Runs with MACE-MPA-0 in MACE are used to locate the biaxial strain in the (001) plane at which the volume per atom of Nb2Hg2O7 (Fd-3m) equals 13.90 Å³, within 0.01 Å³. The calculations can be done at -0.5, 0, +0.5 and +1 % and at no other settings.

At 0 % the first run gives 13.76 Å³.

Current value: too low. Since stretching a crystal usually gives it more volume, the next setting is +1 %. Result: 13.90 Å³.

The target was 13.90 Å³, and this result is within tolerance. Done.